This memo sets out a search among 17 crystals of two elements for a maximum zone-centre phonon frequency without LO shift of 1262.3 cm⁻¹ within 30.0 cm⁻¹, calculating one candidate at a time with r2SCAN in the unnamed plane-wave code.

The mean atomic mass of each candidate is already known and is listed below.

```
candidate,structure,mean atomic mass (u)
Hf3Sn,Fm-3m,163.5
W2Mo3,Fmmm,131.1
TiO2,P6_222,26.6
ZrO2,rutile,41.1
BaSe3,P-42_1m,93.6
ZrCu2,Cmcm,72.8
PtPb2,fluorite,203.2
SiO2,P6_522,20.0
SrSe,rock salt,83.3
Zr3N4,Fd-3m,47.1
TiAl3,I4/mmm,32.2
VRh3,Cu3Au type,89.9
La2O3,P-3m1,65.2
Ag5Sn,C2,109.7
RuSe2,rutile,86.3
CdF2,fluorite,50.1
CaSn3,Cu3Au type,99.1
```

The selection draws on earlier results for crystals of two elements, in which a higher mean atomic mass has mostly been accompanied by a lower maximum zone-centre phonon frequency without LO shift.

The first calculation, for CaSn3, yields 181.0 cm⁻¹.

This is below the target, so a crystal with a lower mean atomic mass was chosen next: SiO2, whose mean atomic mass is 20.0 u. It gives 1262.8 cm⁻¹.

This is the crystal sought, and the search ends after two runs.